Finding a target minimum direct gap among crystals that contain aluminium

The search covers 9 crystals that contain aluminium and looks for a minimum direct gap of 0.779 eV ± 0.080 eV. Each candidate gets its own r2SCAN calculation in VASP. The geometries are those relaxed beforehand with PBE.

The mean atomic mass of every candidate is already known:

| candidate | structure | mean atomic mass (u) |
|---|---|---|
| AlGaInAs3 | Imm2 | 72.7 |
| AlNO4 | P3_121 | 17.5 |
| YAl2InN4 | P3m1 | 39.2 |
| Sc2AlGaIn2N6 | Pm | 41.7 |
| AlGa4SbAs4 | Imm2 | 72.7 |
| Al5As4P | Imm2 | 46.6 |
| Al3Ga3In2N8 | Cm | 39.5 |
| AlGaIn2Sb4 | Fmm2 | 101.7 |
| ScAlGa4N6 | P3m1 | 36.2 |

In crystals that contain aluminium, a higher mean atomic mass usually comes with a smaller minimum direct gap, according to earlier results. The search relies on this.

For YAl2InN4, the first candidate, the calculation gives 1.820 eV.

That is too high, so the next candidate has a higher mean atomic mass: Al5As4P, at 46.6 u. It gives 1.800 eV.

Since the value is too high, we choose AlGaInAs3, whose mean atomic mass is higher at 72.7 u. Its result is 0.726 eV.

The search stops at AlGaInAs3: its value of 0.726 eV meets the target.